Searching crystals that contain magnesium for a given minimum direct gap

Which of 12 crystals that contain magnesium has a minimum direct gap of 1.7 eV, within 0.1 eV? Candidates are calculated one at a time, using PBE in GPAW.

The mean nearest-neighbour distance of every candidate is known from earlier calculations. It is listed below.

```
candidate   structure  mean nearest-neighbour distance (Å)
MgCdHg2Te4       Pmm2                                2.842
SrMgTi2O6        I4mm                                1.944
MgSe        rock salt                                2.752
CaMgAsI          Pmm2                                2.758
Mg4Te3Se         P3m1                                2.725
Mg2Zn2SeS3         Pm                                2.412
KMgP           P4/nmm                                2.902
MgO             Pm-3n                                1.992
Mg3CdO4         Pm-3m                                2.218
MgSiN2         Pna2_1                                1.840
SrMgBr4        P4/mmm                                3.057
CaMgNCl         I-4m2                                2.282
```

Earlier results cover crystals that contain magnesium. In these, the minimum direct gap is mostly smaller where the mean nearest-neighbour distance is larger. The search uses this as a guide. The search starts with MgO. The result is 2.9 eV. The result is too high. Next is Mg2Zn2SeS3, with a larger mean nearest-neighbour distance (2.412 Å). It gives 2.0 eV. The result exceeds the target. So the search moves to a larger mean nearest-neighbour distance, picking Mg4Te3Se (2.725 Å). The result is 2.0 eV. That is too high. The next candidate has a larger mean nearest-neighbour distance: KMgP, at 2.902 Å. It gives 1.7 eV. This is the crystal sought. The search ends after four runs.